Runs with PBE in VASP are used to find the share of Pb replaced by Cd at which PbSe (rock salt) reaches a longitudinal speed of sound of 3.28 km/s. A deviation of up to 0.02 km/s is accepted. The settings available for runs are 0, 25, 50, 75 and 100 %, and no others.

A run at 100 % comes first. It gives 3.81 km/s. The first run sat at the edge of the available settings. Its value came out too high. All remaining candidates lie on one side, and 75 % is next. It yields 3.56 km/s.

The last two runs, joined by a straight line, hit the target near 47 %. The closest available setting is 50 %, which gives 3.37 km/s. That step helped, but not enough. We go on to 25 %. There the value is 3.29 km/s. This is within the tolerance of the target, 3.28 km/s. The search ends here, after four runs.

The following table collects every run, in order of execution.

| share replaced (%) | longitudinal speed of sound (km/s) |
|---|---|
| 100 | 3.81 |
| 75 | 3.56 |
| 50 | 3.37 |
| 25 | 3.29 |